Using PBEsol in the unnamed code, we calculate the in-plane stress of ZnAl2Se4 (I-42m) at several values of the biaxial strain in the (110) plane until it reaches 2.0 GPa, within 0.2 GPa. Here the available settings are -2, -1, +1 and +2 %, and results exist for no others.

The first run, at −2 %, gives −2.2 GPa. We know that more stretching needs more tensile stress. With the value so far too low, this tells us to continue with +1 %, and that run yields 1.0 GPa. On a straight line through the last two points, the target lies at about +1.9 %. The closest setting we can use is +2 %, and there the result is 1.9 GPa. The result agrees with 2.0 GPa to within the tolerance, and no further runs are needed.